### Which of the crystals of space group R3 has the wanted band gap

The target is a band gap of 2.9 eV, within 0.2 eV. There are 12 crystals of space group R3 to choose from. Candidates are calculated one by one, using HSEsol in VASP. The crystal structures were relaxed beforehand with PBE. For each candidate, the mean atomic mass is known in advance. It is shown below.

```
candidate,mean atomic mass (u)
AlIn3O6,46.74
SrMnFeSbO6,41.62
Zn2GeSnO6,41.81
Sc3AlO6,25.78
Y3AlO6,38.97
AlB5N6,13.76
AlBi3O6,74.99
Li2ZrWO6,38.49
Na2NbSbO6,35.66
AlGa3O6,33.21
Sc5AlN6,27.98
ScAlGaInO6,35.25
```

The choice is guided by earlier results. In crystals of space group R3, the mean atomic mass and the band gap mostly move in opposite directions. A higher mean atomic mass points to a smaller band gap. Start with ScAlGaInO6. The calculation gives 4.7 eV. Too high. The next candidate needs a higher mean atomic mass. That is AlIn3O6, at 46.74 u. Its result is 3.0 eV. This crystal meets the target of 2.9 eV. The search is complete.